### Finding the strain along [100] under uniaxial stress that brings Al3B5N8 (Cm) to a chosen volume per atom

This search asks which strain along [100] under uniaxial stress gives Al3B5N8 (Cm) a volume per atom of 7.561 Å³, to within 0.009 Å³. Each step is an r2SCAN calculation in VASP. Only the settings -2, -1, 0, +1 and +2 % are available for calculation.

The search opens at 0 % with a result of 7.538 Å³.

The value so far is too low. Since stretching a crystal usually gives it more volume, the next run moves to +1 %, which gives 7.582 Å³.

The target of 7.561 Å³ lies between the results for 0 % and +1 %, two neighbouring settings, yet neither result falls within the tolerance. The closer one is +1 %, with 7.582 Å³. A straight line between the two results reaches the target at about +0.5 %.